The aim is a minimum optical phonon frequency of 66.49 cm⁻¹, within 2.00 cm⁻¹, among 9 crystals that contain zinc. Each candidate gets its own SevenNet-0 calculation in SevenNet 0.13.0. Previous calculations give these bulk moduli for the candidates.

| candidate | structure | bulk modulus (GPa) |
|---|---|---|
| Mg3ZnO4 | Pm-3m | 149.24 |
| MgZnCd2O4 | P3m1 | 101.73 |
| Zn4Cd3O7 | Imm2 | 114.22 |
| Zn5PbSe6 | P3m1 | 49.69 |
| MgZn2Cd3O6 | P3m1 | 103.08 |
| Mg2ZnCd2Te5 | R3m | 36.59 |
| MgZn6CdS8 | P-42m | 66.20 |
| MgZnSnO4 | Imma | 134.42 |
| SrZnSi2O6 | C2/c | 97.30 |

Guiding the choice: in earlier results for crystals that contain zinc, those with a higher bulk modulus mostly had a higher minimum optical phonon frequency.

First candidate: Mg3ZnO4, with a minimum optical phonon frequency of 165.93 cm⁻¹. Above target, so the next pick is MgZn6CdS8, whose bulk modulus, 66.20 GPa, is lower. Result: 67.34 cm⁻¹. This is the crystal we were looking for, so the search stops here.